Which of 9 crystals that contain arsenic has a mean nearest-neighbour distance of 2.5225 Å, within 0.0200 Å? We calculate the mean nearest-neighbour distance one candidate at a time with r2SCAN+D4 in the unnamed code.

The following table gives the known mean atomic mass for each candidate.

| candidate | structure | mean atomic mass (u) |
|---|---|---|
| In5SbAsP3 | R3m | 86.4 |
| BAs | zinc blende | 42.9 |
| AlGa4InAs6 | R3 | 72.5 |
| As2Se3 | C2/m | 77.4 |
| KAg2AsO4 | I-42m | 49.2 |
| BiSbAs2O8 | Pm | 50.7 |
| Al5Ga3Sb4As4 | Cm | 70.7 |
| Ga2AsP | R3m | 61.3 |
| In4SbAs3 | Cm | 100.7 |

The search relies on earlier results for crystals that contain arsenic, in which a higher mean atomic mass mostly comes with a larger mean nearest-neighbour distance. We start with Ga2AsP, which gives 2.3749 Å. To bring the value up, we take Al5Ga3Sb4As4, a crystal with a higher mean atomic mass of 70.7 u. The result is 2.5161 Å. This crystal is the one the search looks for, so it ends here.